This search varies the share of B replaced by Ga for CsBSe3 (P2_1/c) until its lattice parameter a comes within 0.007 Å of 7.958 Å. Each run uses PBE in VASP. Runs are possible only at 0, 25, 50, 75 and 100 %.

At 0 %, the first result is 7.809 Å. The first run sits at an end of the available range, and its value is too low. This leaves settings on one side only. The next run uses 25 % and gives 7.837 Å. The last step helped but did not go far enough. We push on to 50 %, which gives 7.896 Å. The linear estimate from the last two runs is about 76 %. We run at 75 %, the closest available setting, and get 7.941 Å. The step moves toward the target but stops short, so we go further, to 100 %, and obtain 7.959 Å. That is within the tolerance. The search ends after five runs. To reach 7.958 Å exactly, interpolation suggests a setting of about 98.6 %.